The aim is to find the biaxial strain in the (001) plane that brings the volume per atom of Mg2Zn3O5 (Imm2) to 11.489 Å³, within 0.020 Å³. Each run is an r2SCAN calculation in VASP. For reference, the available settings are -4.5, -3, -1.5 and 0 %, and no others.

Starting at 0 %, the calculation gives 11.827 Å³. A value that is too high calls for a change of setting, and stretching a crystal usually gives it more volume. The next choice is −3 %, with a result of 11.613 Å³. A linear estimate based on the two most recent runs points to about −4.7 %. Running at the nearest setting, −4.5 %, gives 11.477 Å³. The result meets the target within the tolerance, which ends the search after three runs.

Below, the runs described in this text are set out in the order they were done.

| strain (%) | volume per atom (Å³) |
|---|---|
| 0 | 11.827 |
| −3 | 11.613 |
| −4.5 | 11.477 |